# Finding the pressure that gives In2PI (R3m) a target band gap

Goal: the pressure at which In2PI (R3m) has a band gap of 0.82 eV, within 0.02 eV. Calculations with r2SCAN+D3(BJ) in VASP. The input structures are PBE+D3(BJ) relaxed structures. Choice of setting is restricted to 0, 0.5, 1 and 2 GPa.

Beginning at 0 GPa: 1.03 eV. With the first run at an end of the range and its value too high, only one direction is left. Running 0.5 GPa gives 0.92 eV. The last two points, joined by a straight line, give about 0.95 GPa. Closest available is 1 GPa, giving 0.82 eV. That meets the target of 0.82 eV within tolerance after three runs. Search complete.